Out of 13 crystals of four elements, we want the one with a formation energy of -0.6340 eV/atom, within 0.1000 eV/atom. Candidates are calculated in turn with MACE-MPA-0, using MACE 0.3.16. Earlier calculations provide the volume per atom for every candidate, listed in the following table.

| candidate | structure | volume per atom (Å³) |
|---|---|---|
| Ga6As3P2N | P3m1 | 20.7 |
| Al3Ga2AsP4 | Imm2 | 21.3 |
| Fe2CoNi4Pd | P4/mmm | 11.9 |
| Zr3Hf3C2N2 | R3 | 14.7 |
| NaLi6BiO6 | R-3m | 11.1 |
| AlIn2Sb2As | Imm2 | 31.5 |
| In4AuPdSb4 | C222 | 25.9 |
| GdGa2InO6 | Cm | 13.0 |
| Sr2HfSiO6 | Fm-3m | 11.8 |
| Al4Ga3As6P | Cm | 23.1 |
| Ti2Nb2CN3 | I4/mmm | 10.3 |
| SrCaTa2O6 | I-42m | 13.0 |
| HfNb3Si3Ge | Pm | 16.1 |

Earlier results for crystals of four elements show that those with a larger volume per atom mostly have a higher formation energy. We use this to choose the next candidate.

1. The first calculation, for In4AuPdSb4, gives a formation energy of -0.1246 eV/atom.
2. Since that is too high, we choose Al4Ga3As6P, with a smaller volume per atom of 23.1 Å³, and obtain -0.4424 eV/atom.
3. A linear estimate through the last two points suggests a volume per atom near 21.4 Å³. Al3Ga2AsP4, with 21.3 Å³, is the nearest candidate left, and it gives -0.5213 eV/atom.
4. From the last two results, a straight line gives a volume per atom of about 18.7 Å³. Closest among the rest is Ga6As3P2N at 20.7 Å³, which gives -0.2605 eV/atom.
5. The result for Ga6As3P2N moved away from the target, against the rule of thumb, so volume per atom is not all that counts. We continue. Since that is too high, we choose HfNb3Si3Ge, with a smaller volume per atom of 16.1 Å³, and obtain -0.5702 eV/atom.

The search stops with this crystal, since it is the one we were looking for.